## Finding the pressure that gives LiI (rock salt) a target volume per atom

The question here is at which pressure the volume per atom of LiI (rock salt) reaches 24.211 Å³, within 0.100 Å³, and we answer it with PBE calculations in Quantum ESPRESSO 7.5. The calculations can only be carried out at 0, 1, 2 and 3 GPa, so the answer has to come from among these settings.

The search begins at 0 GPa, where the value is 27.227 Å³. Our current value is too high. Physics points the way here: pressure lowers the volume per atom. Following that, we moved to 2 GPa and obtained 25.072 Å³. A linear estimate based on the last two runs suggests about 2.8 GPa, so the next run is at 3 GPa, which comes out at 24.267 Å³. This lies within the tolerance of the target, so the search ends here, after three runs.